Out of 10 crystals of space group P-4m2, we wanted the one whose band gap is 0.999 eV, give or take 0.100 eV. Each candidate was calculated in turn with HSE06, using VASP. For the crystal structures, a relaxation with another method, PBE, was done first. The table below gives the mean atomic mass of each candidate, which was known in advance.

\begin{tabular}{lr}
\hline
candidate & mean atomic mass (u) \\
\hline
Zr2HfTiSe8 & 87 \\
Zr2HfTiS8 & 55 \\
GaIn3Bi2As2 & 123 \\
LuNbO4 & 55 \\
Hg2SeS & 128 \\
AlBAs2 & 47 \\
TiGeO4 & 31 \\
Pb2SeS & 131 \\
Zr2HfTiO8 & 45 \\
HfGeO4 & 53 \\
\hline
\end{tabular}

A helpful pattern from earlier work on crystals of space group P-4m2 is that those with a higher mean atomic mass mostly have a smaller band gap. We can use that to decide which candidate to try.

1. For the first run I took HfGeO4, and the result is 2.454 eV.
2. The value is too high. Going to a higher mean atomic mass leads to Zr2HfTiSe8 at 87 u, which gives 0.922 eV.

That is close enough to 0.999 eV, so the search stops with this crystal.